MnGaNi2 (Heusler): adjusting strain along [111] under uniaxial stress to reach a chosen volume per atom

We look for the strain along [111] under uniaxial stress that gives MnGaNi2 (Heusler) a volume per atom of 11.55 Å³, to within 0.01 Å³, using PBEsol in the unnamed plane-wave code. The only settings we can calculate are -1.5, -0.75, 0, +0.75 and +1.5 %.

At 0 % the calculation returns 11.65 Å³. The current value is too high. Because stretching a crystal usually gives it more volume, the search continues with -0.75 % and gets 11.60 Å³. Drawing a straight line through the last two points puts the target near -1.50 %. At -1.5 %, the nearest option, we obtain 11.55 Å³. That is within the tolerance. The search takes three runs in total.